Using PBEsol in GPAW 26.7.0, we go through 14 films that contain chlorine one by one, looking for an electron affinity of 3.33 eV within 0.10 eV. From earlier calculations, the mean nearest-neighbour distance is already known for every candidate:

\begin{tabular}{lrrr}
\hline
candidate & crystal structure & film & mean nearest-neighbour distance (Å) \\
\hline
CuCl(110) & zinc blende & 3.8 Å & 2.2103 \\
Sr2ICl3(010) & – & 13 Å, I at the surface & 2.9072 \\
Cs2TiCl6(111) & Fm-3m & 17.6 Å & 2.6132 \\
CsRbCl2(10-10) & P-3m1 & 4.0 Å & 3.1451 \\
BaCl2(001) & Pnma & 9.4 Å & 3.0250 \\
Rb2PdCl6(111) & Fm-3m & 11.4 Å & 2.5610 \\
NaCl(110) & rock salt & 9.9 Å & 2.7345 \\
CaCl2(010) & Pnnm & 16.0 Å & 2.6890 \\
Rb2CuBr2Cl2(100) & Cmce & 8.1 Å & 2.6353 \\
AgCl(001) & rock salt & 10.9 Å & 2.7006 \\
Cs2Ga2Br3Cl3(110) & Fmm2 & 7.5 Å & 2.5605 \\
K5Br2Cl3(100) & Immm & 6.7 Å & 3.0877 \\
KNa2Cl3(010) & Immm & 11.8 Å & 2.8373 \\
ZnCl2(100) & Pna2\_1 & 9.6 Å & 2.1974 \\
\hline
\end{tabular}

Earlier results for films that contain chlorine show that those with a larger mean nearest-neighbour distance mostly have a smaller electron affinity, which helps choose where to look next.

We start with CsRbCl2(10-10), which gives an electron affinity of 1.47 eV. That is too low, so a crystal with a smaller mean nearest-neighbour distance is next: NaCl(110), whose mean nearest-neighbour distance is 2.7345 Å. It gives 1.87 eV. Below the target. Cs2Ga2Br3Cl3(110) has a smaller mean nearest-neighbour distance, 2.5605 Å, and gives 3.11 eV. Too low a value calls for a smaller mean nearest-neighbour distance. The candidate CuCl(110), with 2.2103 Å, is calculated next and gives 3.29 eV. This crystal meets the requirement, which finishes the search after four runs.